The task: find the pressure that gives CdPbS2 (P3m1) a density of 5.712 g/cm³, within 0.030 g/cm³. We use PBE in ABINIT 10.8.3. Only the settings 0, 1.5, 3 and 4.5 GPa are available for a run, and the search stays within them.

The first run, at 0 GPa, gives 5.188 g/cm³. So far the value is too low. We know that pressure raises the density. This points to 1.5 GPa as the next setting, and it yields 5.380 g/cm³. From a straight line through the last two points, the target lies at about 4.1 GPa. The nearest setting, 4.5 GPa, gives 5.717 g/cm³. That is close enough to the target of 5.712 g/cm³, and the search ends here.